# Locating the share of Ba replaced by Sr at which BaSi2 (P4_332) reaches a target Young's modulus

The question here is at which share of Ba replaced by Sr the Young's modulus of BaSi2 (P4_332) reaches 74.26 GPa, within 0.70 GPa. We answer it with PET-MAD-S 1.6 calculations in UPET. Keep in mind that calculations can be run only at 0, 25, 50, 75 and 100 %, so the answer has to be one of these settings.

At 100 %, the first calculation gives 66.91 GPa. Because the first run already sat at the end of the range and came out too low, every remaining setting lies on one side of it. We therefore continued with 50 % and obtained 77.84 GPa. A linear estimate from the last two runs puts the target near 66 %. We run at 75 %, the closest setting available, and get 74.08 GPa. The result lies within the tolerance, which completes the search after three runs.